**Matching a target volume per atom of TaNb2VN4 (Pmm2) through adjustment of the biaxial strain in the (001) plane**

At which biaxial strain in the (001) plane does the volume per atom of TaNb2VN4 (Pmm2) come to 10.1 Å³, within a tolerance of 0.1 Å³? Calculations with PBEsol, carried out in VASP, are used to answer this. Runs were possible at 0, +1, +2 and +3 % only, and the discussion below is confined to these settings.

The search begins at +1 %, where the result is 10.3 Å³.

At 0 %, the calculation gives 10.1 Å³. This setting was selected because the preceding value was too high and because stretching a crystal usually gives it more volume.

The result agrees with the target of 10.1 Å³ to within the tolerance, so no further runs are required.